# Screening crystals of space group Pm that contain nitrogen for a target value of minimum direct gap

Among 14 crystals of space group Pm that contain nitrogen, we look for one whose minimum direct gap comes to 1.38 eV within 0.10 eV, calculating the minimum direct gap with PBE in CP2K for one candidate after another.

The table below lists the mean atomic mass, already known, for each of the candidates.

| candidate | mean atomic mass (u) |
|---|---|
| Si4GePbN8 | 36.02 |
| Ti3Si3N8 | 24.28 |
| Ga3In4BN8 | 49.46 |
| ZnAl2SnN4 | 36.76 |
| Al7BN8 | 19.48 |
| V3In3N8 | 43.52 |
| ZrSi2N4 | 29.06 |
| Y3Sc2In3N8 | 50.82 |
| ZrSi4GeN8 | 27.73 |
| Hf2GeN4 | 69.38 |
| ScAl7N8 | 21.62 |
| ZrHf2N4 | 72.03 |
| YAl3N4 | 28.23 |
| AlGaSb2N4 | 49.53 |

Earlier results for crystals of space group Pm that contain nitrogen show that those with a higher mean atomic mass mostly have a smaller minimum direct gap. This guides the choice among the candidates.

The search starts with ZrSi4GeN8, and the result is 2.58 eV. As the last result is too high, we move to V3In3N8, whose mean atomic mass is higher at 43.52 u, and obtain 1.34 eV. That agrees with 1.38 eV within the tolerance, so this crystal is the one we were looking for.